### Protocol: setting the in-plane stress of SiO2 (P6_222) through the biaxial strain in the (0001) plane

For SiO2 (P6_222), the biaxial strain in the (0001) plane is to be found at which the in-plane stress comes to −1.3 GPa ± 0.2 GPa. Each setting is calculated with Tersoff in LAMMPS. The possible settings for a run are limited to -2.4, -1.2, +1.2 and +2.4 %, so the answer has to be found among these values.

We begin at +1.2 %, which yields 1.3 GPa. The value so far is too high. Since more stretching needs more tensile stress, the next run moves to −1.2 %, which gives −1.2 GPa. The result lies close enough to the target of −1.3 GPa, and the search stops after two runs.